The question was which of these 10 crystals of three elements reaches a transverse speed of sound of 2.085 km/s, give or take 0.060 km/s. I worked through them one by one with PBEsol in the unnamed code. For each candidate, the volume per atom is known from calculations done before:

```json
[
  {"candidate": "Sr4TeS3 (Pm-3m)", "volume per atom (Å³)": 29.20},
  {"candidate": "ThAl4Co (Cmcm)", "volume per atom (Å³)": 17.60},
  {"candidate": "Cr2CdSe4 (spinel)", "volume per atom (Å³)": 21.73},
  {"candidate": "Th8CdCu3 (P422)", "volume per atom (Å³)": 25.31},
  {"candidate": "GeSb2O6 (R3)", "volume per atom (Å³)": 13.48},
  {"candidate": "YNbO4 (P2_1)", "volume per atom (Å³)": 11.77},
  {"candidate": "ScInO3 (R32)", "volume per atom (Å³)": 12.16},
  {"candidate": "Ba4PbO5 (I4/m)", "volume per atom (Å³)": 19.95},
  {"candidate": "Al6AsN5 (P31m)", "volume per atom (Å³)": 11.94},
  {"candidate": "SrRhGe3 (I4mm)", "volume per atom (Å³)": 19.73}
]
```

For crystals of three elements, previous results suggest that a larger volume per atom tends to mean a lower transverse speed of sound, and I picked candidates accordingly.

1. For Th8CdCu3, my first calculation, I got 1.648 km/s.
2. Too low. Next I took Cr2CdSe4, whose volume per atom is smaller (21.73 Å³), and got 2.106 km/s.

So this one fits, and I did not need to look further.